### Selection of crystals that contain carbon with a given elastic constant C11

Using MACE-MPA-0 in MACE, the elastic constant C11 of 14 crystals that contain carbon is calculated one candidate at a time until one lies within 20.0 GPa of 220.3 GPa. Earlier calculations give the formation energy for every candidate, as shown in the following table.

```
candidate	structure	formation energy (eV/atom)
Ta3Nb3C2N4	P-3m1	-0.8063
ZnCS3	R-3c	0.0182
NbAlC2	R-3m	-0.0175
WC	WC type	-0.1204
Rb4AuIrC4	P-3m1	0.0282
Hf5Al2C3	R-3m	-0.8065
LaAl2C	P6_222	-0.0234
HfV2Si3C6	P31m	-0.1014
ScFeBC	P4mm	-0.2828
In2CS	P3m1	0.2945
Ti2MnCN2	P3m1	-1.0606
Na6CS	P-6m2	0.1180
Ge5C3	P-43m	0.5050
VBC2	R3m	0.3470
```

Earlier results for crystals that contain carbon show that those with a higher formation energy mostly have a lower elastic constant C11. This trend guides the choice of candidates. Starting with WC, the result is 833.7 GPa. This is too high, so a crystal with a higher formation energy is next: Ge5C3, with a formation energy of 0.5050 eV/atom. It gives 233.5 GPa. This crystal satisfies the tolerance and is the one looked for, and the search concludes after two runs.